Using VASP with PBEsol, we vary the pressure for LiPN2 (I-42d) until its lattice thermal conductivity at 300 K comes to 52.24 W/(m K), within 2.00 W/(m K). Only the settings 0, 5, 10, 15 and 20 GPa can be computed, and the search is restricted to them.

The search begins at 20 GPa, which gives 77.24 W/(m K). Run one was made at the edge of the available settings. Its value was too high, which leaves settings on one side only. Setting 10 GPa comes next and gives 62.52 W/(m K).

Drawing a straight line through the last two points gives about 3.0 GPa. The nearest setting we can use, 5 GPa, yields 52.02 W/(m K). That meets the target of 52.24 W/(m K) within the tolerance. The search ends after three runs.